For PtAs2 (Pa-3), we search for the share of Pt replaced by Ni that brings the lattice parameter a to 5.893 Å, accepting any result within 0.020 Å. All runs use SevenNet-l3i5 in SevenNet. Runs are available at 0, 25, 50, 75 and 100 % and at no other settings.

The first run, at 100 %, gives 5.788 Å.

With the starting setting at the edge of what is available and its result below the target, the search can only proceed in one direction. It moves to 50 %, where the calculation returns 5.936 Å.

A straight line through the last two runs reaches the target at about 65 %. The nearest available setting is 75 %, which gives 5.861 Å.

The search ends without a match. The target of 5.893 Å falls between the results of 50 % and 75 %, which are adjacent among the available settings, yet neither comes within the tolerance. Of the two, 75 % is closer, at 5.861 Å, and linear interpolation puts the target near 64 %.